Target: a product of resistivity and mean free path of 5.1 ×10⁻¹⁶ Ω m² (tolerance 0.2 ×10⁻¹⁶ Ω m²) among 13 elemental crystals. I run PBEsol in GPAW 26.7.0 on one candidate after another.

For each candidate the volume per atom is already known from earlier calculations, as follows.

| candidate | volume per atom (Å³) |
|---|---|
| Pt (fcc) | 15.053 |
| Ru (hcp) | 13.295 |
| Al (I4/mmm) | 16.262 |
| Ag (P6_3/mmc) | 16.666 |
| Ag (hcp) | 16.707 |
| Li (fcc) | 20.355 |
| Rh (fcc) | 13.619 |
| Ru (fcc) | 13.367 |
| Ba (bcc) | 58.427 |
| Pb (fcc) | 29.856 |
| Tl (bcc) | 28.218 |
| In (fcc) | 25.458 |
| Tl (fcc) | 28.017 |

Earlier results for elemental crystals show that those with a larger volume per atom mostly have a larger product of resistivity and mean free path. I use this to choose the next candidate.

The first crystal I calculate is Pt, with a product of resistivity and mean free path of 3.5 ×10⁻¹⁶ Ω m².

Since the value is too low, I pick Li, whose volume per atom is larger at 20.355 Å³. Result: 9.4 ×10⁻¹⁶ Ω m².

The linear estimate from the last two results is a volume per atom of roughly 16.491 Å³. The closest remaining candidate is Ag (P6_3/mmc), at 16.666 Å³. Result: 8.5 ×10⁻¹⁶ Ω m².

That is above the target. I move to a smaller volume per atom and take Al (16.262 Å³), which gives 5.1 ×10⁻¹⁶ Ω m².

It matches 5.1 ×10⁻¹⁶ Ω m² within the tolerance, so this is the crystal I wanted.